**Searching among crystals that contain tin for a given band gap**

This section searches 10 crystals that contain tin for a crystal with a band gap of 1.43 eV, to within 0.09 eV. Each candidate in turn is calculated in VASP with PBE. Earlier calculations give the mean nearest-neighbour distance of each candidate, as listed in the following table.

| candidate | structure | mean nearest-neighbour distance (Å) |
|---|---|---|
| SnC2O6 | C222 | 1.450 |
| ZrTiSnPbO6 | Pmm2 | 2.024 |
| SiGe4Sn | Imm2 | 2.519 |
| Sr3SnSe | P3m1 | 3.222 |
| Cs2SnI3BrCl2 | Cm | 2.975 |
| SrSc2SnO6 | R3 | 2.112 |
| HfSn3O8 | Pmm2 | 2.043 |
| CuAu2Pd3Sn6 | P-3m1 | 2.756 |
| MnAg2Sn | Heusler | 2.901 |
| ZnIn2SnO6 | R-3 | 2.114 |

Among crystals that contain tin, a larger mean nearest-neighbour distance has mostly gone together with a smaller band gap in earlier results, and the search makes use of this.

A first calculation, for SiGe4Sn, yields a band gap of 0.00 eV. With the last value too low, HfSn3O8 is taken next, as its mean nearest-neighbour distance (2.043 Å) is smaller. The calculation yields 1.42 eV. With this result inside the tolerance, the search among the crystals stops here.